## Biaxial strain in the (001) plane as a handle on the strain normal to the plane of SiC (zinc blende)

Let's find, for SiC (zinc blende), the biaxial strain in the (001) plane at which the strain normal to the plane is 1.32 %, allowing 0.10 % either way. The calculations are done with PBEsol in VASP 6.6.1. The runs available to us cover -2, -1, +1 and +2 %, and nothing in between.

First we try +1 %, which gives -0.71 %. Here is the reasoning. The value is too low, and a crystal that is stretched in a plane usually gets thinner across it. Following that, we pick -2 % and get 1.37 %.

That is within the tolerance, so we stop. If we interpolate between the runs, we'd hit exactly 1.32 % at roughly -1.93 %.